This search runs through 10 films with (001) faces that contain tin, one PET-OMat-S calculation in UPET at a time, until a surface energy of 0.773 J/m², within 0.030 J/m², turns up. The table below shows the mean nearest-neighbour distance of every candidate, taken from earlier calculations.

```
candidate        crystal structure    film  mean nearest-neighbour distance (Å)
IrSn4(001)                    Ccce  12.6 Å                               2.7017
Na4SnS4(001)               P-42_1c   6.9 Å                               2.5956
Ni3Ag2Sn2(001)                C2/m  15.2 Å                               2.5505
Mg2AgSn2(001)             I4_1/amd  10.5 Å                               2.8606
Ni3Sn2Bi2(001)                C2/m  15.6 Å                               2.6169
MnAl2ReSn2(001)              P-4m2   6.1 Å                               2.6871
SnSb(001)                rock salt   6.2 Å                               2.9427
Cu3Sn(001)                    Pmmn   9.6 Å                               2.5974
Sn(001)                   I4_1/amd   6.3 Å                               2.9900
SnSe(001)                rock salt  12.1 Å                               2.7730
```

In earlier results for films with (001) faces that contain tin, candidates whose mean nearest-neighbour distance is larger mostly have a surface energy that is lower. This guides which one the search tries. The first candidate is Mg2AgSn2(001), and its surface energy comes out at 0.551 J/m². That is too low, so we pick a crystal with a smaller mean nearest-neighbour distance: SnSe(001), with 2.7730 Å. It gives 0.064 J/m². The result for SnSe(001) moves away from the target, against the rule of thumb, so the mean nearest-neighbour distance is not all that counts. The search continues. To raise the value, we try Ni3Ag2Sn2(001), with a mean nearest-neighbour distance of 2.5505 Å, which is smaller. It returns 1.010 J/m². A straight line through the last two results puts the target at a mean nearest-neighbour distance of about 2.6062 Å. Of the remaining candidates, Cu3Sn(001) comes nearest with 2.5974 Å, and it gives 0.765 J/m². This is the crystal the search is after, found after four runs.